Determination of the strain along [001] under uniaxial stress that sets the density of ZrNb5CN5 (P4mm)

Question: at which strain along [001] under uniaxial stress does the density of ZrNb5CN5 (P4mm) reach 8.247 g/cm³, within 0.007 g/cm³? Calculations with PBEsol in VASP 6.6.1 are used to answer it. The available settings are restricted to -1.6, -0.8, 0, +0.8 and +1.6 %.

Starting point: 0 %, with a result of 8.159 g/cm³. So far the result is too low. It is known that stretching a crystal usually lowers its density. The next setting is therefore -0.8 %, and it yields 8.203 g/cm³. Fitting a straight line to the last two results puts the target near -1.60 %. The run is made at -1.6 %, the nearest available setting, and gives 8.248 g/cm³. That lies within the tolerance, so no further run is needed. Total: three runs.